The search runs over 11 crystals of space group R3m. The target band gap is 8.4 eV, within 0.2 eV. One candidate at a time gets a G0W0@PBE calculation in ABINIT. All structures had already been relaxed with PBEsol. The values here were calculated on those structures. For each candidate, the mean atomic mass is already known. Here it is:

```json
[
  {"candidate": "CaTiO3", "mean atomic mass (u)": 27.19},
  {"candidate": "PbTiO3", "mean atomic mass (u)": 60.61},
  {"candidate": "CsGeI3", "mean atomic mass (u)": 117.25},
  {"candidate": "KBrO3", "mean atomic mass (u)": 33.40},
  {"candidate": "CsGeCl3", "mean atomic mass (u)": 62.38},
  {"candidate": "KNbO3", "mean atomic mass (u)": 36.00},
  {"candidate": "Si3Sn", "mean atomic mass (u)": 50.74},
  {"candidate": "SrTiO3", "mean atomic mass (u)": 36.70},
  {"candidate": "KClO3", "mean atomic mass (u)": 24.51},
  {"candidate": "RbGeI3", "mean atomic mass (u)": 107.76},
  {"candidate": "MgTiO3", "mean atomic mass (u)": 24.03}
]
```

Earlier results give us a hint for crystals of space group R3m. Those with a higher mean atomic mass mostly have a smaller band gap. We let this guide the choice.

1. We calculate Si3Sn first and get 0.6 eV.
2. That is too low. So we want a crystal whose mean atomic mass is lower. We take KClO3, with a mean atomic mass of 24.51 u. It gives 8.5 eV.

This is close enough to 8.4 eV. So this crystal is the one we wanted.